Finding a target Young's modulus among crystals that contain scandium

In this part I wanted to find out which of 12 crystals that contain scandium has a Young's modulus of 92.98 GPa, within 8.00 GPa. I calculated the Young's modulus for one candidate at a time with PET-OMat-S in UPET 0.3.1.

I started from earlier calculations of the formation energy, which I collected for all candidates in this table:

| candidate | formation energy (eV/atom) |
|---|---|
| Sc7V (P-6m2) | 0.1168 |
| ScAs (rock salt) | −1.3663 |
| NaScNi4Si2 (P-6m2) | −0.4327 |
| ScMn2S3 (Immm) | −1.0081 |
| YSc3In3N7 (I4mm) | −0.9473 |
| Sc3B5As7P (Pm) | −0.1983 |
| ScAlCdCu (F-43m) | −0.1976 |
| Sc2ZrAs2Se2 (Pmmm) | −1.2481 |
| KScGa8 (C2/m) | −0.1837 |
| ScTiSi (P4/nmm) | −0.6871 |
| Sc2Al3InN6 (C2/m) | −1.0409 |
| ScCrH2 (Pmmm) | −0.1103 |

Since earlier results for crystals that contain scandium show that a higher formation energy mostly means a lower Young's modulus, I used the formation energy to decide where to look next. I began the search with Sc2Al3InN6 and obtained 248.15 GPa. To bring the result down, I went to Sc7V, which has a higher formation energy (0.1168 eV/atom). Its result was 54.55 GPa. From a linear estimate based on the last two results, the target should lie near a formation energy of −0.1130 eV/atom. The closest remaining candidate was ScCrH2, at −0.1103 eV/atom, which gave 70.19 GPa. The straight line through the two most recent results meets the target at a formation energy of about −0.4412 eV/atom. The nearest candidate still left was NaScNi4Si2 (−0.4327 eV/atom), which gave 101.74 GPa. A linear estimate from the last two results pointed to a formation energy of about −0.3432 eV/atom. I picked Sc3B5As7P, with −0.1983 eV/atom, as the closest remaining crystal and obtained 87.89 GPa. This crystal matches the target of 92.98 GPa within the tolerance, which ended my search.